## Screening crystals with the Heusler structure by density

Of 10 crystals with the Heusler structure, we looked for one with a density of 10.2 g/cm³ to within 0.2 g/cm³, calculating the density with SCAN in VASP 6.6.1 for one candidate at a time. Each candidate's mean atomic mass, known beforehand, is listed here.

```
candidate	mean atomic mass (u)
Li2CuSb	50
V2RuMo	75
Li2AgSb	61
LiGa2Pt	85
Ni2SiGe	55
VGaFe2	58
PrMg2Cd	75
Ni2RuGe	73
NaLi2Sb	40
Mg2CdAu	89
```

Among crystals with the Heusler structure, earlier results had shown that the density was mostly higher where the mean atomic mass was higher. We used this to pick candidates. First, Li2CuSb was calculated and gave 5.4 g/cm³. The result was below the target, so LiGa2Pt came next, at a higher mean atomic mass of 85 u. It gave 10.3 g/cm³. This was the crystal being looked for, and the search ended there.